## Search of crystals of two elements for a wanted band gap

Here the task is to pick, out of 10 crystals of two elements, one whose band gap is 2.0 eV, within 0.1 eV. Each candidate is run separately with RPBE in SIESTA. For the structures themselves, a prior relaxation with r2SCAN was used. For all candidates, the mean atomic mass is known beforehand:

| candidate | structure | mean atomic mass (u) |
|---|---|---|
| B6O | R-3m | 12 |
| NaSb | P2_1/c | 72 |
| Ge3N4 | P31c | 39 |
| Sc2O3 | P-3m1 | 28 |
| TaN | NiAs type | 97 |
| Ga4C | P-43m | 58 |
| W7Mo | P-4m2 | 173 |
| SiC | P3m1 | 20 |
| Ir2B3 | C2/m | 83 |
| Si3N4 | P31c | 20 |

To pick the next candidate, it helps that earlier results for crystals of two elements show the band gap mostly falling as the mean atomic mass rises: a higher mean atomic mass tends to mean a smaller band gap.

The first candidate is Ga4C, and its band gap comes out as 0.0 eV. To bring the value up, B6O is next, as its mean atomic mass is lower (12 u). The result is 2.0 eV. Close enough: this is the crystal that was wanted.